Target: a lattice parameter c of 5.9127 Å, within 0.0200 Å, for CsSrBr3 (P1). Setting varied: pressure. Method: PBE in VASP 6.6.1. No setting other than 0, 1, 2 and 4 GPa can be run.

The first run, at 0 GPa, gives 6.0275 Å. It is known that pressure usually shortens the lattice parameters. The value so far is too high, so the search continues with 2 GPa, which yields 5.8379 Å. A straight line through the two latest results meets the target near 1.2 GPa, so the next run uses 1 GPa and gives 5.9221 Å. The value falls within the tolerance, and no further runs are needed.